The task is to find which of 12 crystals of space group I-4m2 has a minimum direct gap of 1.7 eV, within 0.1 eV. We shall calculate the minimum direct gap with LDA in VASP, taking one candidate after another.

From earlier calculations we already know the volume per atom of each candidate:

```
candidate  volume per atom (Å³)
ZrHfSi2O8                 10.60
TaNbAl2O8                 10.40
LuScTa2O8                 13.14
Al3AsP2                   20.90
YNbSiGeS8                 21.01
LuScNb2O8                 13.04
LuTaO4                    13.69
Ga2InP3                   21.27
Al2GaAs3                  22.37
Mg6ZnS7                   21.45
Cd3SeS2                   25.14
ZrHfGe2O8                 11.38
```

In earlier results for crystals of space group I-4m2, the volume per atom and the minimum direct gap mostly move in opposite directions, with a larger volume per atom going with a smaller minimum direct gap. This tells us which candidate to pick.

We start with TaNbAl2O8, whose minimum direct gap comes out as 3.5 eV. We are above the target, so we go to LuScTa2O8, whose volume per atom is larger at 13.14 Å³. This gives 3.9 eV. For LuScTa2O8, the result moved away from the target, not towards it. The volume per atom clearly does not tell the whole story, so the search goes on. Since the value is too high, we look for a larger volume per atom. YNbSiGeS8 has 21.01 Å³, and its result is 0.8 eV. Since the value is too low, we look for a smaller volume per atom. Al3AsP2 has 20.90 Å³, and its result is 1.7 eV. This lies within the tolerance, so we have found our crystal after four runs.